A search over strain along [110] under uniaxial stress for a target density of Ba2ZrTiO6 (P4/mmm)

The question here is which strain along [110] under uniaxial stress gives Ba2ZrTiO6 (P4/mmm) a density of 6.163 g/cm³, within 0.005 g/cm³. We calculate the density with PBEsol, using GPAW. The calculations are possible at 0, +1, +2 and +3 % and at no other setting.

The search starts at 0 %, where the result is 6.227 g/cm³.

So far the result is too high. We know that stretching a crystal usually lowers its density. This points to +2 %, which yields 6.160 g/cm³.

Since the value is within the tolerance, the search ends.

An interpolation between the runs gives about +1.91 % as the setting for exactly 6.163 g/cm³.